Here the aim is to adjust the biaxial strain in the (001) plane until the volume per atom of TiSiO4 (F-43m) comes within 0.02 Å³ of 20.76 Å³. Each run is a calculation with PBE in VASP 6.6.1. The calculations can be carried out only at the following settings: -1.5, -0.75, 0, +0.75 and +1.5 %.

A first calculation is made at 0 %. The result is 20.94 Å³. The value so far is too high. We know that stretching a crystal usually gives it more volume, so the next setting to try is -0.75 %. It gives 20.86 Å³. If we draw a straight line through the last two runs, it meets the target at roughly -1.69 %. We therefore take the nearest available setting, -1.5 %, and obtain 20.77 Å³. The value agrees with the target of 20.76 Å³ within the tolerance, which concludes the search after three runs.